### Adjusting the biaxial strain in the (001) plane to obtain a chosen density for ScInSi2O7 (C2)

The aim is to find the biaxial strain in the (001) plane at which the density of ScInSi2O7 (C2) reaches 4.272 g/cm³, within 0.008 g/cm³. Calculations with PBEsol in VASP 6.6.1 are used to answer this. Runs can be performed at -2, -1, 0, +1 and +2 %, and at no settings in between.

Starting from -1 %, the first result is 4.236 g/cm³. At this point the result is too low. It is known that stretching a crystal usually lowers its density. This points the search toward -2 %, where the value is 4.277 g/cm³. The result lies within the tolerance, and the search is complete after two runs. If one interpolates between the runs, 4.272 g/cm³ is obtained exactly at approximately -1.88 %.